### Searching films that contain indium for a target work function

Aim of this experiment: find, among 14 films that contain indium, one with a work function of 4.38 eV (tolerance 0.04 eV). Method: PBEsol in GPAW, one candidate after the other. The table below lists the mean nearest-neighbour distance of each candidate, known from earlier calculations.

| candidate | crystal structure | film | mean nearest-neighbour distance (Å) |
|---|---|---|---|
| TaInPd6(100) | – | 8 Å, Ta at the surface | 2.6521 |
| In2Sn(010) | C2/m | 6.7 Å | 3.1525 |
| InTlPd6(100) | – | 8 Å, Tl at the surface | 2.7318 |
| InMo3Te3(0001) | P6_3/m | 11.4 Å | 2.7693 |
| InPbTe2(110) | – | 13 Å, Pb at the surface | 3.0527 |
| In2Au(110) | antifluorite | 11.5 Å | 2.8121 |
| Rb3In2AuS3(100) | – | 10 Å, In at the surface | 2.8166 |
| In2TlSn3(010) | – | 10 Å, Tl at the surface | 3.1533 |
| MgIn2Pb3(010) | – | 10 Å, Mg at the surface | 3.1237 |
| LiInAgPd(110) | F-43m | 9.0 Å | 2.7026 |
| Ca2In(010) | Pnma | 8.0 Å | 3.1930 |
| InCu2Au2Sn(100) | I4mm | 8.0 Å | 2.6400 |
| InAs(110) | rock salt | 8.0 Å | 2.7121 |
| TaInSe2(11-20) | P-6m2 | 10.2 Å | 2.6398 |

Among films that contain indium, a larger mean nearest-neighbour distance mostly goes with a smaller work function, as earlier results show. We use this to choose which candidate to calculate.

The first candidate is InCu2Au2Sn(100). Its work function comes out as 4.61 eV.

The value exceeds the target. A candidate with a larger mean nearest-neighbour distance is InMo3Te3(0001) (2.7693 Å), and its result is 4.56 eV.

The result is above the target. We therefore choose a candidate with a larger mean nearest-neighbour distance, namely In2Au(110) (2.8121 Å), and obtain 4.40 eV.

Hence this crystal is the one we set out to find, and the search ends.